The question here is the strain along [010] under uniaxial stress at which the density of ZrGeO4 (P2_1/m) comes to 5.27 g/cm³, within 0.01 g/cm³. It is answered by calculations with SevenNet-l3i5 in SevenNet 0.13.0. Calculations can be done at -2, -1, 0, +1 and +2 % and at no other setting.

At +2 %, the first run gives 5.18 g/cm³.

It is known that stretching a crystal usually lowers its density. With the current value too low, the search continues at +1 %, which yields 5.22 g/cm³.

A straight line through the two latest results crosses the target near −0.2 %. The closest available setting is 0 %, and it yields 5.26 g/cm³.

This agrees with 5.27 g/cm³ to within the tolerance, and the search is complete.

All runs described in this section are collected in the following table in the order they were carried out.

| strain (%) | density (g/cm³) |
|---|---|
| 2 | 5.18 |
| 1 | 5.22 |
| 0 | 5.26 |